## Finding the thickness of a film with (11-20) faces that gives AlBN2 (P3m1) the wanted mean nearest-neighbour distance

Target for AlBN2 (P3m1): a mean nearest-neighbour distance of 1.5893 Å, within 0.0001 Å. I change the thickness of a film with (11-20) faces and calculate each setting with r2SCAN in VASP. For this, I am restricted to runs at 5.7, 7.1, 8.6 and 10 Å.

First setting tried: 5.7 Å. Result: 1.5435 Å.

My starting point was already at the end of the range, and the result there was too low. That leaves only one direction to go, so the next run was 8.6 Å, which gave 1.5896 Å.

The target lies between the results at 5.7 Å and 8.6 Å, so I tried 7.1 Å, which lies between them. It gives 1.5893 Å.

That matches 1.5893 Å within tolerance. Done.